Finding the pressure that gives Si3GeC4 (Pmm2) the wanted volume per atom

We want to find the pressure at which Si3GeC4 (Pmm2) has a volume per atom of 10.63 Å³, give or take 0.02 Å³. To find it, we run LDA in VASP. The set of possible runs is limited to 0, 1, 2 and 4 GPa.

Starting at 0 GPa, the result is 10.92 Å³.
The value so far is too high. We know that pressure lowers the volume per atom, so the next setting should lie on the side that corrects this. That points to 1 GPa, which gives 10.84 Å³.
If we draw a straight line through the last two runs, it reaches the target at about 3.6 GPa. The nearest setting we can use is 4 GPa, and that gives 10.62 Å³.
This is close enough to the target of 10.63 Å³, and we can stop.